The problem is to find the strain along [100] under uniaxial stress at which the mean nearest-neighbour distance of Cs2Tl2BrCl5 (I4mm) reaches 2.8934 Å, within 0.0008 Å. Calculations with PBEsol in CP2K 2026.2 are used to answer it. The admissible settings for a run are -3.6, -2.4, -1.2 and 0 %. No other values can be treated.

At 0 %, the initial run gives 2.9093 Å. As the value found so far is too high and stretching a crystal usually moves its atoms apart, the search continues with −1.2 %. The result at this setting is 2.9090 Å.

The last step went in the right direction but not far enough, so we go further, to −3.6 %. This gives 2.8930 Å. The result therefore meets the target within the tolerance. In total, three runs were needed.